## The volume per atom of AlIn3P4 (Amm2) as a function of share of In replaced by Ga

To determine the share of In replaced by Ga that gives AlIn3P4 (Amm2) a volume per atom of 21.570 Å³ (within 0.200 Å³), I performed calculations with PBEsol in VASP. Calculations are available only at the following settings: 0, 33.3, 66.7 and 100 %.

At 33.3 %, the starting point, the result is 22.759 Å³. This is too high. Since one run does not tell me in which direction to move, I made a second run at 66.7 %, which gives 21.450 Å³. The result falls within the tolerance, and two runs were enough to reach it. If I interpolate between the runs, the value 21.570 Å³ itself corresponds to about 63.6 %.